## Matching a wanted elastic constant C11 within a set of crystals of space group P3m1

Which of 12 crystals of space group P3m1 has an elastic constant C11 of 70.1 GPa, within 6.0 GPa? The elastic constant C11 is calculated for one candidate at a time, with PET-OMAD-S in UPET.

For each candidate, earlier calculations provide the volume per atom. These values are given in the table.

| candidate | volume per atom (Å³) |
|---|---|
| In6PN5 | 16.90 |
| WMoCO | 11.89 |
| SiSn7 | 32.71 |
| AuGe2SbTe5 | 26.49 |
| Al3Ga3Sb5As | 27.86 |
| Ge2SnPb | 30.11 |
| In3AsPN | 22.75 |
| CdAu3Pb | 21.45 |
| B3Sb2As | 16.39 |
| Ga6Sb2AsP3 | 23.15 |
| CdSn2Se2S | 24.03 |
| Al2In6AsP7 | 24.43 |

For crystals of space group P3m1, earlier results link the volume per atom and the elastic constant C11. A larger volume per atom mostly means a lower elastic constant C11. The choice of candidates follows this rule.

We start with WMoCO, which gives 265.0 GPa. Too high. A crystal with a larger volume per atom is next. Ge2SnPb has 30.11 Å³ and gives 70.5 GPa. This matches the target of 70.1 GPa. The search stops with this crystal.